Biaxial strain in the (001) plane required for a target volume per atom in NiF2 (rutile)

The aim is the biaxial strain in the (001) plane at which NiF2 (rutile) has a volume per atom of 11.650 Å³, within 0.030 Å³. Runs with PBE+U in VASP 6.6.1 are used to find it. The available settings are limited to -2.4, -1.2, 0, +1.2 and +2.4 %.

The search starts at 0 %, which gives 11.324 Å³. It is known that stretching a crystal usually gives it more volume. The value so far being too low, +2.4 % was chosen next and gave 11.671 Å³. The value is close enough to the target, so no further run is needed. The search took two runs. Exactly 11.650 Å³ would follow at about +2.25 %, by interpolation between the runs.